**Pressure required for a target band gap of Mg3Zn4CdO8 (Pm)**

Target: a band gap of 1.43 eV for Mg3Zn4CdO8 (Pm), within 0.01 eV, set by pressure. Runs use PBE in Quantum ESPRESSO. Calculations are available only at 0, 3, 6 and 12 GPa.

A first run at 3 GPa yields 1.47 eV. Since the result is too high and the direction is not yet known, a second run at 0 GPa follows, giving 1.43 eV. The target 1.43 eV is met within the tolerance, which ends the search after two runs.